# Searching crystals that contain aluminium for a wanted formation energy

There are 9 crystals that contain aluminium to choose from. We look for one with a formation energy of −0.87 eV/atom, within 0.08 eV/atom. The formation energy is calculated with HSE06 in VASP, one candidate at a time. For each candidate, the volume per atom is already known from previous calculations. The table collects them.

| candidate | volume per atom (Å³) |
|---|---|
| LaAlAu2O4 (C2/m) | 14.97 |
| ZnAlSbSe (R3m) | 26.39 |
| Al3Ga2InP6 (P3m1) | 21.22 |
| Li2LaAlO4 (C2/m) | 12.69 |
| ZnAlPSe (R3m) | 21.63 |
| AlWO4 (C2/m) | 9.87 |
| AlGa3Sb3P (R3m) | 26.64 |
| Al4CuIr (P4/mmm) | 16.47 |
| Mg2AlAgS4 (I-42m) | 22.01 |

Earlier data on crystals that contain aluminium help here. In these, the formation energy is mostly higher where the volume per atom is larger. This tells us which candidate to try. We start with LaAlAu2O4. The result is −1.96 eV/atom. Too low. We move to a larger volume per atom and choose Mg2AlAgS4 (22.01 Å³). The result is −1.23 eV/atom. Draw a straight line through the last two points. It meets the target at a volume per atom of about 25.48 Å³. We take ZnAlSbSe, with 26.39 Å³, which gives −0.55 eV/atom. Look at the range of volume per atom that the search points to. It runs from 22.01 Å³ to 26.39 Å³. This range follows from the results so far and from the rule that guided the search. None of the remaining candidates lies in it. Of all crystals tried in the three runs, ZnAlSbSe came nearest, at −0.55 eV/atom. So the search ends without finding the wanted crystal.